This search fixes the strain along [010] under uniaxial stress for which Nb8C3N5 (Amm2) reaches a mean nearest-neighbour distance of 2.256 Å, give or take 0.001 Å. Calculations: MACE-MPA-0, MACE. The setup allows runs at 0, +0.75, +1.5 and +2.25 % and at no other settings.

First run at 0 %: 2.242 Å. The current value is too low. Because stretching a crystal usually moves its atoms apart, the search continues with +0.75 % and gets 2.246 Å. From the last two runs a straight line gives roughly +2.62 %. We take +2.25 % as the nearest setting. Result: 2.256 Å. That is within the tolerance. The search takes three runs in total.

Here are the runs from this entry, in the order they ran.

```
strain (%)	mean nearest-neighbour distance (Å)
0	2.242
0.75	2.246
2.25	2.256
```